For W2N (P-31m), we search for the biaxial strain in the (0001) plane that yields an in-plane stress of 3.0 GPa, allowing a deviation of 0.5 GPa. Each trial is a calculation with PBE in Quantum ESPRESSO 7.5. A run is possible at each of -2, -1, +1 and +2 %, and these are the only settings we can use.

A first calculation at -1 % returns -2.9 GPa.

The result up to this point is too low. It is known that more stretching needs more tensile stress, so the setting has to be shifted accordingly, and with +1 % the calculation gives 3.0 GPa.

The result is close enough to the target value of 3.0 GPa to fall within the tolerance, and the search is complete after two runs.